**Tuning the lattice parameter c of CoCu2Ag (P3m1) by share of Co replaced by Ni**

Search for the share of Co replaced by Ni that brings the lattice parameter c of CoCu2Ag (P3m1) to 8.652 Å, within 0.007 Å. The values are calculated with PET-OMat-S in UPET 0.3.1. The set of possible settings is fixed. It consists of 0, 25, 50, 75 and 100 %.

The search begins at 75 %, with a result of 8.572 Å. Too low. A single run cannot tell which way to go. The next run is at 25 %: 8.636 Å. Right direction, too short a step. So 0 % is next. Result: 8.669 Å. No setting reaches 8.652 Å within the tolerance. The two neighbouring settings 0 % and 25 % give results on either side of it. Of these, 25 % is closer, with 8.636 Å. Drawing a straight line between the results gives roughly 13 %.

The following table gives each run in the order it was made.

| share replaced (%) | c (Å) |
|---|---|
| 75 | 8.572 |
| 25 | 8.636 |
| 0 | 8.669 |